Among 8 crystals of space group Pm-3m, I searched for a Debye temperature of 194.54 K within 10.00 K, running PBEsol in VASP for one candidate at a time. Earlier calculations give the following mean nearest-neighbour distances for the candidates:

```
candidate,mean nearest-neighbour distance (Å)
RbK3H4,2.8486
K3AuO,2.8181
K3LiI4,3.4112
Pb4Te3Se,3.1823
Cr3GaN,2.0452
Na3LiF4,2.2580
MgPb3S4,2.8888
Y4Sb3P,3.0027
```

In crystals of space group Pm-3m, the mean nearest-neighbour distance and Debye temperature have mostly moved in opposite directions in earlier results: a larger mean nearest-neighbour distance, a lower Debye temperature. That is used to pick the next candidate. Y4Sb3P first: 296.22 K. Too high, so next a crystal with a larger mean nearest-neighbour distance: Pb4Te3Se (3.1823 Å), which gives 188.76 K. This crystal meets the target within the tolerance. Total: two runs.